For SrTiO3 (cubic perovskite), we searched for the biaxial strain in the (001) plane at which the mean nearest-neighbour distance equals 2.1254 Å to within 0.0005 Å, using rigid-ion Morse as implemented in LAMMPS. The setting can take only the values -1, 0, +1 and +2 %, and no other values were available for the calculations.

We started at 0 %, which gives 2.1238 Å.

Our value is too low. We know that stretching a crystal usually moves its atoms apart, so the next setting to try is +1 %, and it yields 2.1243 Å.

The value approached the target without reaching it, so the next run is further along, at +2 %. This yields 2.1256 Å.

With this, the target of 2.1254 Å is met within the tolerance, and the search is finished after three runs.